Searching among crystals that contain hafnium for a target maximum zone-centre phonon frequency without LO shift

Here the question was which of 15 crystals that contain hafnium reaches a maximum zone-centre phonon frequency without LO shift of 651.10 cm⁻¹, to within 20.00 cm⁻¹. The candidates were done one after another with SevenNet-l3i5 in SevenNet 0.13.0. Here is the mean nearest-neighbour distance of each candidate, taken from earlier calculations:

| candidate | mean nearest-neighbour distance (Å) |
|---|---|
| HfTi2CN2 (P-3m1) | 2.18 |
| HfCrN2 (P-6) | 2.01 |
| LiLaHfTiO6 (F-43m) | 2.13 |
| HfTi6TaSi8 (Pmm2) | 2.62 |
| HfTi3VN5 (R3m) | 2.13 |
| HfSi2GeO8 (P2) | 1.83 |
| HfGeO4 (R-3m) | 2.11 |
| Hf3SnO8 (I-42m) | 2.04 |
| ZrHfGe2O8 (I-4m2) | 1.83 |
| HfSn3Se2S6 (C2) | 2.59 |
| Hf2CrN3 (P-3m1) | 2.17 |
| Hf2TiN2O (I4/mmm) | 2.20 |
| ZrHfGe2O8 (P-4m2) | 1.96 |
| HfRh3 (Cu3Au type) | 2.80 |
| HfTi4NbN6 (P3m1) | 2.15 |

Among crystals that contain hafnium, a larger mean nearest-neighbour distance has mostly gone with a lower maximum zone-centre phonon frequency without LO shift in earlier results. I used that to guide the choice. The first candidate is LiLaHfTiO6, and its maximum zone-centre phonon frequency without LO shift comes out at 866.85 cm⁻¹. That is too high, so the next candidate should have a larger mean nearest-neighbour distance: HfSn3Se2S6, with a mean nearest-neighbour distance of 2.59 Å. It gives 299.00 cm⁻¹. From a linear estimate based on the last two results, a mean nearest-neighbour distance of about 2.30 Å is needed. Among the remaining crystals Hf2TiN2O, at 2.20 Å, is nearest to that. It gives 524.64 cm⁻¹. This is less than the target, which points toward a smaller mean nearest-neighbour distance. Hf2CrN3, with 2.17 Å, gives 648.18 cm⁻¹. This crystal is the answer, since its result is within the tolerance of the target.